**Which pressure gives AgAuBr2 (P3m1) the lattice parameter c we want**

Here's the question. At what pressure does the lattice parameter c of AgAuBr2 (P3m1) reach 13.8349 Å, within 0.0200 Å? We answer it with PET-MAD-S 1.6+D3(BJ) calculations in UPET 0.3.1. The choices are 0, 0.5, 1, 1.5 and 2 GPa. Those are the only settings we can run.

Start with 0 GPa. It comes out at 13.9645 Å.

The last value was too high. We know pressure usually shortens the lattice parameters. That tells us the side to search. 1 GPa is next, and it gives 13.7390 Å.

Draw a straight line through the last two runs. It hits the target at about 0.57 GPa. The nearest setting we can use is 0.5 GPa. There we get 13.8345 Å.

That does it. The value at 0.5 GPa is 13.8345 Å, within range of 13.8349 Å.